Here the question is which of 9 crystals that contain platinum gives a mean nearest-neighbour distance of 2.3382 Å. A deviation of 0.0100 Å is allowed. The mean nearest-neighbour distance is calculated candidate by candidate, using PBE in GPAW.

For each candidate, the mean atomic mass is known in advance. It is shown below.

| candidate | structure | mean atomic mass (u) |
|---|---|---|
| AuPd3Pt | Pmmm | 142.3 |
| Zn2PdPt | P4/mmm | 108.1 |
| SrTiGa2Pt2 | Imm2 | 110.8 |
| CoPtSiGe | Pm | 88.7 |
| HgPtAs2 | R3m | 136.4 |
| NiPtRu2 | P3m1 | 114.0 |
| Co3PtSi4 | P4mm | 60.5 |
| Mn2FePt | P4/mmm | 90.2 |
| MnPt | P4/mmm | 125.0 |

The choice is guided by earlier results. In crystals that contain platinum, the mean atomic mass and the mean nearest-neighbour distance mostly rise together. A higher mean atomic mass points to a larger mean nearest-neighbour distance. Start with HgPtAs2. The calculation gives 2.4735 Å. That is too high. So the next crystal should have a lower mean atomic mass. The choice is NiPtRu2, with a mean atomic mass of 114.0 u. It gives 2.5876 Å. Against the rule of thumb, NiPtRu2 moved the result away from the target. The mean atomic mass is not the only factor. The search continues. Since the value is above the target, Co3PtSi4 follows, its mean atomic mass of 60.5 u being lower. It returns 2.3407 Å. That is close enough to 2.3382 Å. So this crystal is the answer. It took three runs.